Among 10 crystals of three elements, the aim was a volume per atom of 10.37 Å³ to within 0.50 Å³. Each candidate was calculated in turn with PET-OMat-S in UPET. Each candidate's mean atomic mass, known beforehand, is listed here.

\begin{tabular}{lrr}
\hline
candidate & structure & mean atomic mass (u) \\
\hline
LuPtSn2 & P4/mmm & 151.9 \\
CoNiPt2 & Cmmm & 126.9 \\
Fe3PtB2 & Fmm2 & 64.0 \\
Ga5As4N & R3m & 66.2 \\
Co3Ni2Pt3 & Pmm2 & 109.9 \\
TiTa2Si6 & C222 & 64.3 \\
TiSiC2 & P6\_3mc & 25.0 \\
TiSi3O8 & P2/m & 21.7 \\
Ga2FeSe4 & P-42m & 73.0 \\
RuPbO3 & R3m & 71.3 \\
\hline
\end{tabular}

In earlier results for crystals of three elements, the volume per atom was mostly larger when the mean atomic mass was higher. The candidates were chosen with this in mind.

We started with RuPbO3, which gave 12.82 Å³. This was too high, so the next candidate had a lower mean atomic mass: Fe3PtB2, at 64.0 u. It gave 10.04 Å³. The target of 10.37 Å³ was met by Fe3PtB2, which gave 10.04 Å³.